The question considered here is at which biaxial strain in the (010) plane the minimum direct gap of KLaPdO3 (C2/m) reaches 0.70 eV, to within 0.01 eV. It is answered by calculations with PBE in VASP. The available settings are restricted to -1.6, -0.8, 0, +0.8 and +1.6 %, and no intermediate values can be computed.

A first calculation at 0 % yields 0.82 eV. This is too high. Since a single run does not show in which direction to proceed, a second run is made at −0.8 %. It gives 0.76 eV.

According to a straight line through the last two points, the target lies at about −1.60 %. Of the available settings, −1.6 % is nearest. It yields 0.70 eV. It agrees with the target of 0.70 eV within the tolerance, which concludes the search.